Here we search for the biaxial strain in the (001) plane that brings the volume per atom of NiGe (Pnma) to 13.73 Å³ within 0.02 Å³, using vdW-DF-C09 in SIESTA 5.4.2. The available settings are 0, +1, +2 and +3 %, and no others can be used for a run.

At 0 %, the starting point, the result is 13.40 Å³. The current value is too low, and since stretching a crystal usually gives it more volume, we choose +2 % for the next run. It yields 13.63 Å³. Fitting a straight line through the last two results gives about +2.9 %. The next run is at +3 %, as close as we can get, and it gives 13.72 Å³. Since this lies within the tolerance, we stop here.

The table below lists every run described above, in the order in which it was made.

```
strain (%),volume per atom (Å³)
0,13.40
2,13.63
3,13.72
```